### Search over biaxial strain in the (0001) plane for a target minimum optical phonon frequency of PtSe2 (CdI2 type)

This search looks for the biaxial strain in the (0001) plane at which PtSe2 (CdI2 type) reaches a minimum optical phonon frequency of 166.56 cm⁻¹, within 0.40 cm⁻¹. I ran the calculations with PBE+D3(BJ) in VASP. I can only run calculations at the following settings: -4.5, -3, -1.5 and 0 %.

I began with a run at -4.5 %, which gave 168.52 cm⁻¹.

I started at the end of the available range and got a value that was too high. That leaves only the settings on one side, and I continued with -3 %, which gave 166.45 cm⁻¹. The result lies within the tolerance of the target, so no further runs are needed.